The question was at which pressure the mean nearest-neighbour distance of Ge2C3 (R3m) comes to 1.779 Å, within 0.001 Å. We answered it with GFN1-xTB calculations in tblite 0.8.0. Calculations are available only at 0, 2, 4, 6 and 8 GPa.

The starting point was 6 GPa, which gave 1.769 Å.

So far the result is too low. It is known that pressure usually brings the atoms closer together. The search therefore moves to 2 GPa. There the value is 1.775 Å.

Drawing a straight line through the last two results gives about -0.7 GPa for the target. The closest setting available, 0 GPa, gave 1.778 Å.

This meets the tolerance. In total, the search required three runs.